Among 13 crystals of three elements, one is sought whose bulk modulus equals 121 GPa to within 7 GPa. Calculations with PET-OMat-S in UPET are made for a single candidate at a time.

The volume per atom of each candidate is known from earlier calculations and is listed below.

| candidate | structure | volume per atom (Å³) |
|---|---|---|
| Mn3Zn2Tl | P4/mmm | 15.8 |
| In2NiCu | C2/m | 18.2 |
| TiPt6Si2 | P-6 | 15.2 |
| Fe2Co3Ag3 | P4mm | 13.9 |
| YIn2N3 | C2/c | 13.6 |
| TiSnSe4 | Imma | 25.7 |
| In5Fe6Pb | Immm | 18.5 |
| Co4NiSi10 | C2/m | 12.8 |
| Zr2Si3Sb | C2/m | 18.6 |
| GaIn2As3 | P3m1 | 27.8 |
| RbCdBr3 | cubic perovskite | 34.8 |
| ScGa5N6 | P-4m2 | 12.2 |
| Nb6CN5 | P2/m | 11.2 |

For crystals of three elements, previous results indicate that the bulk modulus is mostly lower where the volume per atom is larger, and the search makes use of this. In5Fe6Pb is taken first, and its bulk modulus is 78 GPa. The result lies below the target. The next choice, Fe2Co3Ag3, has a smaller volume per atom of 13.9 Å³ and gives 122 GPa. This meets the target of 121 GPa to within tolerance, and the search among the crystals ends.